Exercise: at which share of In replaced by Al does the mean nearest-neighbour distance of InP (zinc blende) reach 2.3968 Å, within 0.0060 Å? Calculations with PBE in VASP answer this. We may compute the crystal at 0, 25, 50, 75 and 100 % and at no other setting.

The first run, at 100 %, gives 2.3840 Å. An end setting was used first and its value is too low. Only one side is left to search, and 50 % comes next, with 2.4422 Å. The results at 50 % and 100 % bracket the target. The next run is at 75 %, in between, and gives 2.4137 Å. The target 2.3968 Å falls between the results for the adjacent settings 75 % and 100 %, and neither lies within the tolerance. The closest result is 2.3840 Å, for 100 %. A linear estimate gives about 89 %.